**Finding the strain along [1-100] under uniaxial stress that gives InSb (wurtzite) a chosen mean nearest-neighbour distance**

For InSb (wurtzite), what strain along [1-100] under uniaxial stress gives a mean nearest-neighbour distance of 2.8750 Å within 0.0006 Å? Calculations with PBE, done in VASP, will tell us. The calculations can only be run at the following settings: -0.8, 0, +0.8 and +1.6 %.

The first run, at 0 %, gives 2.8707 Å. The result so far is too low. Since stretching a crystal usually moves its atoms apart, the next setting should lie on the side that corrects this, so we ran +0.8 %, which gave 2.8734 Å. Assuming the result changes linearly through the last two runs, the target lies at about +1.27 %. Using the nearest possible setting, +1.6 %, we obtain 2.8762 Å. Here the search stops without success. Settings +0.8 % and +1.6 % sit next to each other, and their results fall on either side of 2.8750 Å, but neither is close enough. The nearer one is +1.6 %, which gave 2.8762 Å. Drawing a straight line between the two results puts the target at roughly +1.26 %.